Search for a target bulk modulus among crystals that contain sodium

Among 14 crystals that contain sodium, the one with a bulk modulus of 17 GPa, within 4 GPa, is sought. Candidates are calculated one after another with MACE-MPA-0, using MACE. For each candidate, the mean nearest-neighbour distance has been determined in earlier calculations:

```json
[
  {"candidate": "Na2Pt4Se3S3", "structure": "Cm", "mean nearest-neighbour distance (Å)": 2.5023},
  {"candidate": "Na2MgSeS", "structure": "I2_12_12_1", "mean nearest-neighbour distance (Å)": 2.6904},
  {"candidate": "NaSbTeSe", "structure": "R3m", "mean nearest-neighbour distance (Å)": 3.0097},
  {"candidate": "K3Ba2NaSn2O8", "structure": "P1", "mean nearest-neighbour distance (Å)": 2.3048},
  {"candidate": "KNaH2", "structure": "P4/mmm", "mean nearest-neighbour distance (Å)": 2.6484},
  {"candidate": "Rb2NaTi2AgO6", "structure": "C2", "mean nearest-neighbour distance (Å)": 2.1110},
  {"candidate": "NaSrSn2O6", "structure": "Cmmm", "mean nearest-neighbour distance (Å)": 2.1731},
  {"candidate": "Na2Mn2BiAs", "structure": "P4mm", "mean nearest-neighbour distance (Å)": 2.7988},
  {"candidate": "NaPb3", "structure": "Cu3Au type", "mean nearest-neighbour distance (Å)": 3.4811},
  {"candidate": "NaLiHf4Bi2O12", "structure": "Pm", "mean nearest-neighbour distance (Å)": 2.1290},
  {"candidate": "Na2AlGaSi4O12", "structure": "C2", "mean nearest-neighbour distance (Å)": 1.7366},
  {"candidate": "NaHf2BiO6", "structure": "R3", "mean nearest-neighbour distance (Å)": 2.1225},
  {"candidate": "Na3Al2AgB2S8", "structure": "C2", "mean nearest-neighbour distance (Å)": 2.1768},
  {"candidate": "NaSrIn3P4", "structure": "P-43m", "mean nearest-neighbour distance (Å)": 2.6660}
]
```

Previous results for crystals that contain sodium show mean nearest-neighbour distance and bulk modulus varying in opposite directions in most cases, those with a larger mean nearest-neighbour distance having a lower bulk modulus. This was used to direct the search. For the first candidate, K3Ba2NaSn2O8, the bulk modulus comes out as 45 GPa. The result lies above the target, so KNaH2, whose mean nearest-neighbour distance is larger at 2.6484 Å, is calculated next. It yields 20 GPa. This crystal is therefore the one sought.